**Searching crystals that contain antimony for a wanted Debye temperature**

Our aim was to find a candidate among 14 crystals that contain antimony with a Debye temperature within 5 K of 246 K. The calculations were done one crystal at a time in UPET 0.3.1 with PET-OMAD-S+D3(BJ).

Here is the mean atomic mass of each candidate, which is known before the search starts.

<table>
<tr><th>candidate</th><th>structure</th><th>mean atomic mass (u)</th></tr>
<tr><td>AlB2Sb3</td><td>C222_1</td><td>69.0</td></tr>
<tr><td>AlIn2SbAs2</td><td>Imm2</td><td>88.0</td></tr>
<tr><td>Al3GaIn2Sb2As4</td><td>C2</td><td>77.0</td></tr>
<tr><td>Al3GaSb2As2</td><td>Pm</td><td>68.0</td></tr>
<tr><td>Al2GaSb2As</td><td>I-4m2</td><td>73.7</td></tr>
<tr><td>In2SbAs</td><td>P-4m2</td><td>106.6</td></tr>
<tr><td>AlGa2Sb3</td><td>I-4m2</td><td>88.6</td></tr>
<tr><td>Al3InSb2As2</td><td>C2</td><td>73.6</td></tr>
<tr><td>Al2GaSbAs2</td><td>I-4m2</td><td>65.9</td></tr>
<tr><td>Al2In2SbAs2P</td><td>P1</td><td>73.3</td></tr>
<tr><td>Al2InSb2As</td><td>I-4m2</td><td>81.2</td></tr>
<tr><td>Al6SbAsP4</td><td>Cm</td><td>40.2</td></tr>
<tr><td>Al4SbAsP2</td><td>Cm</td><td>45.8</td></tr>
<tr><td>Al2In4B2Sb3As5</td><td>C2</td><td>79.7</td></tr>
</table>

Earlier results for crystals that contain antimony show that those with a higher mean atomic mass mostly have a lower Debye temperature. We used this to guide which candidate to try.

First we calculated Al6SbAsP4: 420 K. This is too high, so next we tried a crystal with a higher mean atomic mass: AlGa2Sb3, whose mean atomic mass is 88.6 u. It gives 248 K. That is close enough, so this is the one.